Search for the strain along [001] under uniaxial stress that gives ZrHf3N4 (C2/m) the wanted density

At which strain along [001] under uniaxial stress does the density of ZrHf3N4 (C2/m) reach 12.33 g/cm³, within 0.01 g/cm³? This was determined with PBEsol calculations in VASP 6.6.1. Runs are restricted to -2, -1, 0, +1 and +2 %.

Starting at 0 %, the calculation yields 12.38 g/cm³.
So far the result is too high, and stretching a crystal usually lowers its density. The search therefore moves to +2 %, where the value is 12.28 g/cm³.
The linear estimate based on the last two runs is about +1.0 %. Running at the nearest available setting, +1 %, yields 12.33 g/cm³.
With this value inside the tolerance, the search is complete.